The aim is to identify, among 10 crystals that contain silicon, one with a band gap of 5.6 eV within 0.1 eV, and to this end the candidates are calculated one at a time with r2SCAN in VASP. Earlier calculations have already provided the mean nearest-neighbour distance for every candidate, and these values are collected below.

| candidate | mean nearest-neighbour distance (Å) |
|---|---|
| In2CdSiAs4 (I-42m) | 2.47 |
| Ti2SiGe (Immm) | 2.61 |
| Si2SnN4 (Imma) | 1.86 |
| SiGe5N8 (R-3m) | 1.91 |
| Si3GeO8 (Fmm2) | 1.61 |
| MgGa2SiAs4 (Ama2) | 2.40 |
| CoIrRuSi6 (Imm2) | 2.31 |
| SrSi2 (R-3m) | 2.68 |
| TaSi (P6_3/mmc) | 2.48 |
| CdSiN2 (P-6m2) | 2.12 |

The choice of candidates is guided by earlier results for crystals that contain silicon, in which the band gap is mostly smaller where the mean nearest-neighbour distance is larger. The search opens with In2CdSiAs4, for which the band gap comes to 0.6 eV. This falls short of the target, and the search therefore turns to a crystal with a smaller mean nearest-neighbour distance, namely Si3GeO8 (1.61 Å). Its result is 5.5 eV. This crystal is therefore the one that was sought, and the search ends here.